Goal: a volume per atom of 10.63 Å³ (tolerance 0.03 Å³) for Si6GeC7 (R3m), by adjusting the pressure. Method: rev-vdW-DF2 in VASP 6.6.1. Only the settings 0, 1.5, 3, 4.5 and 6 GPa are open to me for calculations.

The first run, at 0 GPa, gave 11.16 Å³. So far the result is too high. It is known that pressure lowers the volume per atom. On that basis I continued with 1.5 GPa, which gave 11.00 Å³.

From a straight line through the last two runs I expected the target near 5.0 GPa. The run at 4.5 GPa, the nearest setting, gave 10.73 Å³. The linear estimate from the two latest runs is 5.6 GPa. Taking the nearest setting, 6 GPa, I obtained 10.61 Å³. The result lies within the tolerance of the target, so no further runs are needed.